Finding the right median optical transition energy among crystals of space group I-4

Among 10 crystals of space group I-4, one was sought with a median optical transition energy of 4.0 eV, within 0.2 eV. The PBEsol calculations, run in GPAW, took one candidate at a time. Earlier calculations had already given the band gap of each candidate, as listed below.

```
candidate    band gap (eV)
Na2AlBS4               3.6
Mg2SiSnAs4             1.0
Sc2CuAgS4              1.3
NaAlAgBS4              2.2
MgBeGe2P4              1.1
ZrZnCuAgSe4            0.8
GeCO4                  4.4
GeSnO4                 2.8
MgCuAgSiSe4            0.6
AlAg2BS4               2.0
```

Among crystals of space group I-4, a larger band gap had mostly gone together with a higher median optical transition energy in earlier results. The search made use of this. ZrZnCuAgSe4 was calculated first. Its median optical transition energy came to 3.5 eV. That was too low, so the next candidate had a larger band gap: MgBeGe2P4, with 1.1 eV. It gave 4.1 eV. This was the crystal in question, since its value lay within the tolerance of the target.